At which thickness of a film with (001) faces does the band gap of TiO2 (Pnma) reach 2.572 eV, within 0.020 eV? This was determined by PBEsol+U calculations in SIESTA. Structural relaxation was carried out beforehand with PBEsol, and the resulting structures were used without further change. Results can be obtained at 4.5, 9, 13.5 and 18.1 Å, but not at intermediate or further settings.

The search begins at 9 Å, where the result is 2.995 eV. The value is too high. To establish which way to move, a further run is made at 4.5 Å, with the result 2.573 eV. This agrees with the target of 2.572 eV within the tolerance, and the search ends after two runs.